Using MACE 0.3.16 with MACE-MPA-0+D3(BJ), we search for the biaxial strain in the (110) plane that brings the volume per atom of ZrGeO4 (I-4m2) to 12.997 Å³ within 0.030 Å³. Only the settings 0, +1.5, +3 and +4.5 % are admissible for the calculations.

The search begins at +1.5 %, with a result of 12.937 Å³.
+3 % is chosen next because the value is too low and stretching a crystal usually gives it more volume. This run gives 13.099 Å³.
Neither +1.5 % nor +3 %, which are neighbours in the set of available settings, reaches the target of 12.997 Å³ within the tolerance, although their results lie on opposite sides of it. +1.5 % gives the closest value, 12.937 Å³. A linear estimate places the target at roughly +2.1 %.